Here the pressure is varied until the calculated density of BaCaHf2O6 (P4/mmm) lies within 0.020 g/cm³ of 7.545 g/cm³. All runs use PBE in SIESTA 5.4.2. The available settings are 0, 3, 6 and 9 GPa, and runs at any other setting are not possible.

Starting at 0 GPa, the workflow obtains 7.287 g/cm³. The latest result is too low. The next setting is taken from the side indicated by the fact that pressure raises the density, so the search proceeds to 6 GPa, where the value is 7.540 g/cm³. Since the result falls inside the tolerance, the search is complete after two runs.